At which pressure does the lattice parameter c of Re (hcp) come to 4.444 Å, within 0.003 Å? This was answered with PET-MAD-S 1.6 calculations in UPET. Runs were possible only at 0, 2.5, 5, 7.5 and 10 GPa.

At 0 GPa, the first run gave 4.466 Å.

The value so far was too high. Since pressure usually shortens the lattice parameters, the next run used 5 GPa, which gave 4.435 Å.

A straight line through the last two runs reached the target at about 3.5 GPa. The nearest available setting, 2.5 GPa, gave 4.451 Å.

No available setting satisfied the tolerance. The two neighbouring runs, 2.5 GPa and 5 GPa, enclosed 4.444 Å between them. The nearer result belonged to 2.5 GPa (4.451 Å), and linear interpolation indicated about 3.6 GPa.